# Finding the share of Sn replaced by Ge at which ScAuSn (half-Heusler) reaches a target band gap

The task is to bring the band gap of ScAuSn (half-Heusler) to 0.21 eV, within 0.01 eV, by changing the share of Sn replaced by Ge. Each run is a PBEsol calculation in the unnamed plane-wave code. The available settings are 25, 50, 75 and 100 %. Runs at any other setting are not possible.

The first setting is 25 %. It gives 0.18 eV. The first run already sat at an end of the range and came out too low. So the search can only move in one direction. We try 75 % next. It gives 0.26 eV. We draw a straight line through the last two results. It meets the target near 44 %. We run at 50 %, the closest setting, and get 0.21 eV. It is within the tolerance. So three runs were enough to reach the target.